We used SevenNet 0.13.0 with SevenNet-0 to work out which share of In replaced by Ga gave InTe (single layer) a film height of 5.288 Å, allowing 0.030 Å either way. Only the settings 0, 25, 50, 75 and 100 % are admissible for the calculations.

At 25 %, the starting point, the calculation gave 5.492 Å.

The value was above the target, but a single point did not show the direction, so we tried 50 % next and got 5.291 Å. That fell inside the tolerance, and we were done after two runs.